The aim here is to identify, among 11 crystals of three elements, a crystal whose band gap equals 2.802 eV within 0.200 eV. Candidates are calculated one after another with HSE06 in VASP. Prior to these calculations, all structures were relaxed with PBEsol.

The following table lists the candidates together with their known mean atomic mass.

| candidate | structure | mean atomic mass (u) |
|---|---|---|
| Cd2SO | P-4m2 | 68.22 |
| TaAlO4 | Cmmm | 45.32 |
| BaZrO3 | cubic perovskite | 55.31 |
| NaNbO3 | P4mm | 32.78 |
| SiSnS4 | C2 | 45.84 |
| B4AsP3 | I-42m | 26.39 |
| BaInP | P6_3/mmc | 94.37 |
| YCO | C2/m | 38.97 |
| CuAg3S2 | Ibam | 75.21 |
| RbKO | P4/nmm | 46.85 |
| Na2MgPb | P6_3/mmc | 69.37 |

Previous results for crystals of three elements indicate that the band gap is mostly smaller where the mean atomic mass is higher. This relation informs the selection. Na2MgPb is calculated first and gives 0.000 eV. To raise the result, the search moves to a lower mean atomic mass, selecting YCO (38.97 u). The value obtained is 4.315 eV. Drawing a straight line through the two most recent results, the target corresponds to a mean atomic mass of approximately 49.63 u. The closest remaining candidate is RbKO, at 46.85 u, which gives 2.808 eV. This identifies the crystal sought, and the search concludes after three runs.